Films with (110) faces screened by electron affinity

Target: an electron affinity of 3.667 eV ± 0.090 eV. Candidates: 11 films with (110) faces. Method: HSE06@PBE, GPAW, one candidate per run. Geometries were taken from a prior relaxation with PBEsol.

The table below lists the band gap of each candidate, taken from earlier calculations.

| candidate | crystal structure | film | band gap (eV) |
|---|---|---|---|
| NaBr(110) | rock salt | 12.5 Å | 4.804 |
| Lu2Si2O7(110) | C2/m | 15.8 Å | 5.952 |
| CsBr(110) | CsCl type | 12.0 Å | 5.047 |
| AgCl(110) | rock salt | 3.9 Å | 3.214 |
| InSb(110) | – | 12 Å, Sb at the surface | 1.071 |
| Mg2Si3GeN6(110) | – | 10 Å, Ge at the surface | 3.173 |
| Cs2SnCl6(110) | Fm-3m | 11.0 Å | 4.068 |
| Ga2InN3(110) | Cmc2_1 | 9.9 Å | 2.122 |
| KNaCl2(110) | – | 9 Å, Na at the surface | 5.444 |
| Si(110) | C2/m | 6.5 Å, H-capped | 2.803 |
| LuNbO4(110) | I4_1/amd | 5.0 Å | 5.511 |

Earlier results for films with (110) faces show that those with a larger band gap mostly have a smaller electron affinity. This guides the choice of candidates.

First to be calculated is KNaCl2(110), with 1.922 eV. Too low. Moving to a smaller band gap, the search takes Mg2Si3GeN6(110), whose band gap is 3.173 eV, and obtains 2.870 eV. Estimate (straight line through the last two results): band gap about 1.264 eV. Nearest remaining: InSb(110) (1.071 eV). Result: 3.696 eV. That identifies the crystal in question, and the search stops here.